For HgCdTe2 (P3m1), the thickness of a film with (11-20) faces is changed until the ionisation energy is 5.16 eV, within 0.01 eV. All runs are done with PBEsol in GPAW 26.7.0. Only the values 4.6, 6.9, 9.2 and 11.5 Å can be sampled in the calculations.

We start at 6.9 Å. The result is 5.32 eV.

This is too high. One run does not show which way to go, so a second run is made at 11.5 Å. It gives 5.15 eV. This is within the tolerance of the target. The search ends here.